Matching a required bulk modulus within crystals of space group P4mm

The bulk modulus is to be calculated, candidate by candidate, for 11 crystals of space group P4mm until one matches 73.03 GPa within 8.00 GPa. All runs use r2SCAN in the unnamed code.

Earlier calculations give the formation energy of each candidate:

```
candidate  formation energy (eV/atom)
TiTaAlMo                      −0.3124
TiTaAlRh                      −0.4838
La2AsClF2                     −3.1453
TiAlCu2                       −0.2151
NaTi2BiO6                     −2.6437
TiMoGe2                       −0.2774
TaW2Mo                        −0.1153
AlCuIrRu                      −0.2069
TaWSi2Ge2                     −0.1532
PtRhMo2                       −0.1655
TaAlCoNi                      −0.3745
```

Prior data on crystals of space group P4mm link a higher formation energy with a higher bulk modulus in most cases. This relation directs the search.

1. For PtRhMo2, the first candidate, the bulk modulus comes out as 272.08 GPa.
2. The result exceeds the target. We turn to La2AsClF2, whose formation energy is lower at −3.1453 eV/atom, and obtain 76.70 GPa.

After two runs, this crystal is identified as the one sought.